## MoSe2 (P6_3/mmc): biaxial strain in the (0001) plane required for a target mean nearest-neighbour distance

For MoSe2 (P6_3/mmc), the aim is a mean nearest-neighbour distance of 2.515 Å, within 0.001 Å, by adjusting the biaxial strain in the (0001) plane. Each run is calculated with LDA in CP2K. Runs could be performed at -1.5, -0.75, 0, +0.75 and +1.5 % and at no other settings.

The initial run at 0 % yields 2.511 Å. The result is too low, and because stretching a crystal usually moves its atoms apart, the search moves to +1.5 %, where the value is 2.521 Å. By a linear estimate from the last two runs, the target lies at about +0.60 %. The nearest setting, +0.75 %, yields 2.516 Å. The result meets the target of 2.515 Å within the tolerance, so the search stops here.